# Determination of the pressure at which Au2Bi (cubic Laves) attains a specified bulk modulus

The bulk modulus of Au2Bi (cubic Laves) is to be brought to 154.43 GPa, within 2.00 GPa, by adjusting the pressure. Each run is a PBEsol calculation in VASP. Only the settings 0, 2, 4 and 6 GPa may be used for the runs.

The search begins at 0 GPa, which gives 123.26 GPa. The search began at the end of the range. That first value was too low. So the remaining settings all lie on one side. Next comes 2 GPa, which gives 133.69 GPa.

The straight line through the two most recent results meets the target at about 6.0 GPa. The nearest possible setting is 6 GPa, and it gives 154.11 GPa. That result lies within the tolerance, and the search is complete.